# Finding the strain along [001] under uniaxial stress that gives Ba2ZrPbO6 (P4/mmm) the wanted uniaxial stress

The question was at which strain along [001] under uniaxial stress the uniaxial stress of Ba2ZrPbO6 (P4/mmm) reached 2.7 GPa, within 0.6 GPa. I answered it with calculations using PW91 in SIESTA 5.4.2. The calculations could only be run at -3, -1.5, +1.5 and +3 %.

The first run, at −1.5 %, gave −3.3 GPa. Since more stretching needs more tensile stress and the current value was too low, the next run went to +1.5 %. That run gave 3.0 GPa. That was within the tolerance of the target, so the search stopped there.